### Finding the pressure that gives Zn2Cu4GeSnSe8 (C2) a wanted lattice parameter a

Question: at what pressure is the lattice parameter a of Zn2Cu4GeSnSe8 (C2) equal to 7.910 Å, within 0.003 Å? Method: PBEsol calculations with VASP. The choice is limited to 0, 0.5, 1 and 1.5 GPa, the only settings at which runs can be made.

Start with 0 GPa: the result is 7.946 Å.
Because pressure usually shortens the lattice parameters, a value that is too high points to 0.5 GPa. That run gives 7.928 Å.
From the last two runs, a linear estimate puts the target at about 1.00 GPa. At 1 GPa, the nearest available setting, the result is 7.909 Å.
This meets the target within the tolerance, and the search ends.

Here are all the runs from this text, in the order they were carried out.

\begin{tabular}{lr}
\hline
pressure (GPa) & a (Å) \\
\hline
0 & 7.946 \\
0.5 & 7.928 \\
1 & 7.909 \\
\hline
\end{tabular}